**Crystals of space group Fm-3m: looking for a given transverse speed of sound**

We are looking for a crystal among 9 crystals of space group Fm-3m whose transverse speed of sound is 0.9 km/s, give or take 0.1 km/s. Each candidate is calculated separately with PET-OMat-S in UPET 0.3.1.

The table below lists the mean atomic mass of each candidate, which is already known.

| candidate | mean atomic mass (u) |
|---|---|
| TaFe3 | 87 |
| Ba2MnMoO6 | 52 |
| Cs2NaBiF6 | 61 |
| Rb2WI6 | 124 |
| HfCoF6 | 44 |
| BaLaNi2S6 | 59 |
| Tl2SiF6 | 61 |
| Ti2SnPbO6 | 52 |
| FeCo8Se8 | 68 |

Within crystals of space group Fm-3m, earlier results link the two properties. Crystals with a higher mean atomic mass mostly have a lower transverse speed of sound, and we pick the next candidate with this in mind. The first candidate is BaLaNi2S6, and its transverse speed of sound comes out as 1.9 km/s. The value is above the target, so we go to a higher mean atomic mass. TaFe3, with 87 u, gives 2.5 km/s. The result for TaFe3 breaks the rule of thumb, a reminder that the mean atomic mass is not the only factor. The search continues. We are above the target. The next crystal, Rb2WI6, has a higher mean atomic mass (124 u) and gives 1.0 km/s. This crystal meets the target of 0.9 km/s within the tolerance, so we stop after three runs.